Our goal was a mean nearest-neighbour distance of 2.192 Å, within 0.001 Å, for InN (zinc blende). The question was which strain along [111] under uniaxial stress gave this, and we found out by calculation with PBE in VASP. We restricted ourselves to -2, -1, 0, +1 and +2 %, because no calculations could be carried out at any other setting.

As a starting point we chose 0 %. The result was 2.187 Å. We were too low at this stage. Since stretching a crystal usually moves its atoms apart, we moved to +2 %, on the side that should correct this. That run gave 2.192 Å. That result fell within the tolerance of the target, and we ended the search after two runs.